We searched for the strain along [100] under uniaxial stress that brought the uniaxial stress of Ni2Pt2Si3Ge (Pm) to −2.8 GPa, to within 0.2 GPa, using PET-OMat-S calculations in UPET. Only a fixed set of settings was available for the simulations: -2, -1, +1 and +2 %.

The first run, at −1 %, gave −1.3 GPa.

With the current value too high, the search drew on a basic fact: more stretching needs more tensile stress. Following it, the next run was made at −2 % and gave −2.7 GPa. The value was within the tolerance of the target, which ended the search after two runs.